The question is which of 9 crystals of space group P3m1 has a maximum zone-centre phonon frequency without LO shift of 423.26 cm⁻¹, within 20.00 cm⁻¹. The maximum zone-centre phonon frequency without LO shift is calculated for one candidate at a time with PBEsol in the unnamed plane-wave code.

For each candidate, volume per atom is already known from earlier calculations and is listed here:

| candidate | volume per atom (Å³) |
|---|---|
| Zn2GeO3 | 13.1 |
| ZrHfNb2N4 | 11.0 |
| Ti2AlPt | 15.7 |
| Pb3TeSeS | 29.0 |
| In3NiPd | 18.5 |
| ZnS | 19.2 |
| AlGaSbN | 17.9 |
| AlGaBiAs | 27.1 |
| In3AsPN | 22.7 |

The choice was guided by a trend seen in earlier results for crystals of space group P3m1: a larger volume per atom mostly comes with a lower maximum zone-centre phonon frequency without LO shift.

A first calculation for In3NiPd yields 202.50 cm⁻¹.

The value is too low. A candidate with a smaller volume per atom, ZrHfNb2N4 at 11.0 Å³, was calculated next and yields 655.72 cm⁻¹.

A straight line through the last two results puts the target at a volume per atom of about 14.8 Å³. Of the remaining candidates, Ti2AlPt comes nearest (15.7 Å³), and it gives 334.61 cm⁻¹.

Taking the last two results as a straight line, the target corresponds to a volume per atom of roughly 14.4 Å³. Zn2GeO3 (13.1 Å³) is the nearest remaining candidate, and 496.75 cm⁻¹ is obtained for it.

The search is concluded without a match. Based on the results so far and the selection rule used, the sought crystal should have a volume per atom between 13.1 Å³ and 15.7 Å³, but none of the untried candidates falls in that range. The closest result, 496.75 cm⁻¹, was obtained for Zn2GeO3.